The question was at which biaxial strain in the (0001) plane the net spin moment per atom of BiFeO3 (R3c) reaches 0.800 μB, to within 0.006 μB. I've tried to answer it with PBE calculations in Quantum ESPRESSO. I should mention that I'm limited to -4.5, -3, -1.5 and 0 %, and runs at any other setting aren't possible.

To begin with I did a run at -1.5 % and got 0.780 μB. Since the result is below the target and one run says nothing about the direction, I ran a second calculation at -3 %, which came to 0.713 μB.

Since the last step took the value further from the target, I switched to 0 %, on the other side, which gave 0.801 μB. That falls within the tolerance, so no further runs were needed.

All the runs are set out below in chronological order.

<table>
<tr><th>strain (%)</th><th>net moment per atom (μB)</th></tr>
<tr><td>-1.5</td><td>0.780</td></tr>
<tr><td>-3</td><td>0.713</td></tr>
<tr><td>0</td><td>0.801</td></tr>
</table>